Density of BaCo2CN (Fmmm) as a function of biaxial strain in the (001) plane

The runs below seek the biaxial strain in the (001) plane at which BaCo2CN (Fmmm) has a density of 5.59 g/cm³, within 0.02 g/cm³. All of them were carried out with PBE in CP2K 2026.2. Calculations in this data set can be run only at -3, -1.5, 0, +1.5 and +3 %, and no intermediate settings are available.

At +3 %, the starting point, the calculation yields 5.16 g/cm³. The value so far was too low, and since stretching a crystal usually lowers its density, the search moved to 0 %, which gave 5.37 g/cm³.

A straight line through the last two runs reaches the target at about −3.1 %. The nearest available setting is −3 %, and the run there gives 5.59 g/cm³. This meets the target of 5.59 g/cm³ within the tolerance, and the search stopped after three runs in total.